Which of the films that contain molybdenum has the maximum atomic spin moment we want

We're looking through 12 films that contain molybdenum for a maximum atomic spin moment of 1.309 μB, with a tolerance of 0.100 μB. The maximum atomic spin moment of each candidate is calculated with PBEsol in VASP 6.6.1 as we go. We can write down the mean nearest-neighbour distance for each candidate, since earlier calculations already give it:

```
candidate	crystal structure	film	mean nearest-neighbour distance (Å)
FeMo(010)	Cmme	4.2 Å	2.41
Nb2Mo3Si10(100)	–	8 Å, Nb at the surface	2.58
Mo3Si3Se2O10(100)	–	10 Å, Se at the surface	1.87
CoPt2Mo(110)	–	8 Å, Mo at the surface	2.58
Cr3Mo2B10(11-20)	–	7 Å, Mo at the surface	1.86
Ta3Mo2N5(10-10)	–	8 Å, Mo at the surface	2.05
GaMo4S8(001)	F-43m	9.7 Å	2.31
MgFeCuMo(110)	P4mm	7.5 Å	2.51
FeMo2(11-20)	CdI2 type	10.9 Å	2.58
FeMoSi2(001)	P2_1	14.0 Å	2.35
FePt2Mo(110)	P4/mmm	7.7 Å	2.59
Mo3Si3S2O10(100)	–	10 Å, S at the surface	1.86
```

Going by earlier results for films that contain molybdenum, those whose mean nearest-neighbour distance is larger mostly have a maximum atomic spin moment that is larger. That steers the next pick.

First up is Cr3Mo2B10(11-20), at 0.424 μB.

Below the target. Next is Ta3Mo2N5(10-10), whose mean nearest-neighbour distance is larger at 2.05 Å, giving 0.341 μB.

So Ta3Mo2N5(10-10) is a step the wrong way, which tells us there's more to this than the mean nearest-neighbour distance. To bring the value up, the next pick had a larger mean nearest-neighbour distance. It was GaMo4S8(001), whose mean nearest-neighbour distance was 2.31 Å, and the result was 0.115 μB.

Here the rule of thumb fails, since GaMo4S8(001) ends up further from the target, so something besides the mean nearest-neighbour distance plays a part. Since the value is too low, the next candidate should have a larger mean nearest-neighbour distance. That is FePt2Mo(110), at 2.59 Å, and it yields 3.011 μB.

From a straight line through the last two results, we'd want a mean nearest-neighbour distance around 2.43 Å. That points to FeMo(010) (2.41 Å), with a result of 2.386 μB.

The value is too high. A crystal with a smaller mean nearest-neighbour distance is taken next, FeMoSi2(001) (2.35 Å), and gives 1.363 μB.

That matches 1.309 μB, so the search ends here after six runs.